## Search among crystals of space group P-4m2 for a given net spin moment per atom

Goal: a net spin moment per atom of 0.591 μB, within 0.050 μB, among 9 crystals of space group P-4m2. One candidate per run, calculated with PBE in GPAW 26.7.0.

The table lists the density of states near the Fermi level for each candidate, taken from earlier calculations.

```
candidate    DOS within 0.2 eV of the Fermi level (states/eV per atom)
Fe2CuAuP2                                                         0.87
Li2CrTe2                                                          0.41
MnFe3CoNi3                                                        1.08
TiNbO4                                                            0.65
Fe2Co3Pt3                                                         0.79
RbScFeN2                                                          0.42
Mn3Co3Pt2                                                         1.50
MnFeNi3Pd3                                                        0.68
Nb3Ga2Fe3C2                                                       0.70
```

Earlier results for crystals of space group P-4m2 indicate that those with a higher density of states near the Fermi level mostly have a larger net spin moment per atom, and the search uses this.

RbScFeN2 comes first and gives 0.440 μB.

The result lies below the target, so the search moves to a higher density of states near the Fermi level. TiNbO4, at 0.65 states/eV per atom, gives 0.158 μB.

The step to TiNbO4 led away from the target, which shows that density of states near the Fermi level is only a rough guide. The search proceeds. Since the value is too low, the next candidate is Fe2CuAuP2, whose density of states near the Fermi level is higher (0.87 states/eV per atom). Result: 0.569 μB.

With this crystal the target 0.591 μB is met, and the search ends after three runs.